### Search over biaxial strain in the (001) plane for a specified mean nearest-neighbour distance of La2TaAsO8 (Cm)

Using CHGNet 0.3.0 in the chgnet package, runs on La2TaAsO8 (Cm) are made at several values of biaxial strain in the (001) plane until the mean nearest-neighbour distance comes to 1.975 Å, within 0.001 Å. It should be recorded that runs were possible at -3, -2, -1 and 0 % and at no other settings.

At 0 %, the result was 1.987 Å. Given that stretching a crystal usually moves its atoms apart, a value that is too high indicates on which side the next setting should lie. Accordingly, -2 % was chosen and gave 1.979 Å.

According to a linear estimate based on the last two runs, the target lies at about -3.0 %. The nearest possible setting is -3 %, and it gave 1.975 Å. The result agrees with the target of 1.975 Å within the tolerance, so no further runs are needed. The search took three runs.